The aim was to find the pressure that brings the density of ThLi2N2 (P-3) to 7.272 g/cm³, within 0.020 g/cm³. The calculations used PBEsol in VASP 6.6.1. Only the settings 0, 3, 6 and 9 GPa can be computed.

A first calculation at 6 GPa yielded 7.446 g/cm³. So far the result is too high. It is known that pressure raises the density. The search therefore moves to 0 GPa. There the value is 7.106 g/cm³. Drawing a straight line through the last two results gives about 2.9 GPa for the target. The closest setting available, 3 GPa, gave 7.281 g/cm³. This lies within the tolerance of the target value. No further runs are needed.